The linear thermal expansion coefficient at 300 K of crystals of space group Fm-3m: locating a target value

Among 11 crystals of space group Fm-3m, one is to be found whose linear thermal expansion coefficient at 300 K equals 7.8 ×10⁻⁶/K within a tolerance of 0.6 ×10⁻⁶/K. The candidates are calculated one after another, with PBEsol in VASP 6.6.1. Earlier calculations give the shear modulus of the candidates, which is tabulated below.

| candidate | shear modulus (GPa) |
|---|---|
| CrMo3 | 122.89 |
| Ca2RuH6 | 43.99 |
| Mg2RuH6 | 56.62 |
| TaNbIr6 | 229.65 |
| W3Mo | 150.23 |
| Ba2RuH6 | 21.15 |
| Sc6In2CN | 88.69 |
| Sr2RuH6 | 33.43 |
| Ba3Sr | 6.16 |
| NaLi3 | 3.79 |
| NbMo3 | 112.30 |

Earlier results for crystals of space group Fm-3m show a tendency for a higher shear modulus to go with a smaller linear thermal expansion coefficient at 300 K, and this tendency guides the search.

The first candidate chosen is Ba2RuH6. Its linear thermal expansion coefficient at 300 K is calculated as 15.1 ×10⁻⁶/K. A value above the target calls for a crystal with a higher shear modulus. The choice falls on Mg2RuH6 (56.62 GPa), which yields 20.9 ×10⁻⁶/K. The outcome for Mg2RuH6 moves away from the target, so the shear modulus is seen to be an imperfect guide. The search is continued with the remaining candidates. As the result is too high, CrMo3 is taken next, its shear modulus of 122.89 GPa being higher. The calculation gives 5.5 ×10⁻⁶/K. If the last two results are joined by a straight line, the target corresponds to a shear modulus of roughly 112.99 GPa. Among those not yet calculated, NbMo3 (112.30 GPa) is nearest, and the result is 5.0 ×10⁻⁶/K. For NbMo3, the value departs from the target instead of approaching it, which shows that the shear modulus is not the only factor. The search goes on. Since the result falls short of the target, the next candidate should have a lower shear modulus. Sc6In2CN is chosen (88.69 GPa), and 8.1 ×10⁻⁶/K is obtained. This crystal is therefore the one sought, and the search is ended.